# Searching crystals of space group C2/m for a target density

Among 12 crystals of space group C2/m, you look for a density of 1.92 g/cm³, with a tolerance of 0.30 g/cm³. The calculations run one by one in SIESTA 5.4.2 with WC.

The mean atomic mass is known for all candidates and appears in the following table.

| candidate | mean atomic mass (u) |
|---|---|
| Sc2O3 | 27.6 |
| TiMo | 71.9 |
| Ba4TiSnO8 | 60.3 |
| Ti2Ta3C5 | 69.9 |
| KTlO | 86.5 |
| GaIn2Cu3O6 | 48.8 |
| SiGe3O8 | 31.2 |
| LiO | 11.5 |
| Ta5Ag3 | 153.5 |
| CaZnAg | 71.1 |
| In2O3 | 55.5 |
| Ta3Nb2C5 | 78.9 |

Earlier results for crystals of space group C2/m show that a higher mean atomic mass mostly goes with a higher density. We use this to choose the next candidate.

You start with In2O3, which gives 6.86 g/cm³. The value is too high. Next is Sc2O3, whose mean atomic mass of 27.6 u is lower, and the result is 3.85 g/cm³. Since the value exceeds the target, LiO comes next, with a lower mean atomic mass of 11.5 u. It gives 2.10 g/cm³. The value is close enough to 1.92 g/cm³, so this crystal is the answer.